Which of 12 crystals that contain tungsten has a density of 14.558 g/cm³, to within 0.300 g/cm³, is determined by calculating one candidate after another with PBEsol in the unnamed code. The candidates are listed below together with their mean atomic masses, which are known in advance.

| candidate | structure | mean atomic mass (u) |
|---|---|---|
| TiIr2WO8 | Immm | 62.01 |
| TiW2N3 | P-6m2 | 76.26 |
| Rh2W | Cmcm | 129.89 |
| V3W | P4/mmm | 84.17 |
| YbTiWO6 | P4mm | 55.64 |
| IrWO5 | Amm2 | 65.15 |
| TaWMo2 | P2/m | 139.17 |
| WSiGe | P3_212 | 94.85 |
| WMo | CsCl type | 139.90 |
| Zr2VWO8 | Cmmm | 45.44 |
| TaW2CN2 | P-6m2 | 98.11 |
| HfW2SnSe8 | C2/m | 108.05 |

Among crystals that contain tungsten, earlier results indicate that the density is mostly higher where the mean atomic mass is higher. This trend was used in selecting candidates.

1. The search is started with HfW2SnSe8, which gives 7.677 g/cm³.
2. As the value falls short of the target, a candidate with a higher mean atomic mass is chosen, namely WMo (139.90 u), which yields 14.993 g/cm³.
3. A linear estimate from the two most recent results points to a mean atomic mass of about 138.01 u. The nearest remaining candidate is TaWMo2, with 139.17 u, for which 14.530 g/cm³ is obtained.

As this value lies within the tolerance of the target, the search among the crystals was concluded with this candidate.